Finding the pressure that gives SrTiO3 (Amm2) the wanted lattice parameter a

We look for the pressure that gives SrTiO3 (Amm2) a lattice parameter a of 3.877 Å, within 0.002 Å, using PBEsol calculations in VASP 6.6.1. Keep in mind that calculations are possible at 0, 1.5, 3, 4.5 and 6 GPa only.

Starting at 0 GPa, the result is 3.893 Å.

So far the result is too high, and it is known that pressure usually shortens the lattice parameters. The search therefore continues with 1.5 GPa and obtains 3.885 Å.

A straight line through the last two runs reaches the target at about 3.0 GPa. The nearest available setting is 3 GPa, which gives 3.876 Å.

With this, the result is within the tolerance and we stop after three runs.

All the runs from this section are collected in the following table, in the order they were carried out.

| pressure (GPa) | a (Å) |
|---|---|
| 0 | 3.893 |
| 1.5 | 3.885 |
| 3 | 3.876 |